The question is which pressure brings the shortest interatomic distance of KNbO3 (cubic perovskite) to 1.853 Å, within 0.008 Å. Calculations with r2SCAN in the unnamed plane-wave code answer it. The available settings are -2, -1, 0, 15, 30 and 75 GPa. No others can be run.

The first run, at 0 GPa, gives 1.998 Å. So far the result is too high. Since pressure usually brings the atoms closer together, the next setting is 15 GPa. It gave 1.954 Å. Fitting a straight line to the last two points puts the target at about 49.4 GPa. The run at 30 GPa, the nearest option, gives 1.921 Å. A straight line through the last two runs reaches the target near 60.9 GPa. The nearest available setting is 75 GPa. It gives 1.850 Å. The value falls inside the tolerance. The search took four runs in all.